10 crystals that contain indium are candidates. Goal: longitudinal speed of sound 3.74 km/s within 0.20 km/s. The longitudinal speed of sound of each is computed in turn with PET-MAD-S 1.6 in UPET. The table below lists the mean nearest-neighbour distance of every candidate, taken from earlier calculations.

| candidate | mean nearest-neighbour distance (Å) |
|---|---|
| Y2ScInN4 (I-4m2) | 2.3139 |
| InAg2Sn (P-6m2) | 2.9613 |
| Al2InB3N6 (Cm) | 1.6582 |
| InAuSe2 (P3m1) | 2.5722 |
| ScInTe2 (R-3m) | 3.0488 |
| In3SbP2 (C222_1) | 2.6067 |
| InP (wurtzite) | 2.5552 |
| ZrHfIn2N4 (Imma) | 2.2793 |
| YScInN3 (Imm2) | 2.2970 |
| NbInS2O2 (Cmmm) | 2.1606 |

For crystals that contain indium, earlier results indicate that longitudinal speeds of sound mostly fall as mean nearest-neighbour distances rise. Candidates are chosen accordingly.

First candidate: ZrHfIn2N4. Its longitudinal speed of sound is 6.23 km/s.

A candidate with a larger mean nearest-neighbour distance should bring the value down. The next one is In3SbP2, whose mean nearest-neighbour distance is 2.6067 Å, and it gives 4.24 km/s.

Too high. Next is InAg2Sn, with the larger mean nearest-neighbour distance of 2.9613 Å, giving 2.88 km/s.

Outcome: no match. Expected mean nearest-neighbour distance: 2.6067 Å to 2.9613 Å, based on results to date and the rule guiding the search. Untried candidates in this interval: none. Closest: In3SbP2, at 4.24 km/s. Total: three runs.